For GaS (R-3m), the question is which biaxial strain in the (0001) plane gives a strain normal to the plane of −0.7 %, within 0.1 %. Calculations with PBE+D3(BJ), run in GPAW, are used to answer it. The data set covers the settings -2.4, -1.2, +1.2 and +2.4 % and no others.

The first run, at −1.2 %, gives 0.7 %. Because a crystal that is stretched in a plane usually gets thinner across it, a result that is too high tells us which side to search on. The next run uses +1.2 % and gives −0.7 %. This is within the tolerance, so the search ends here.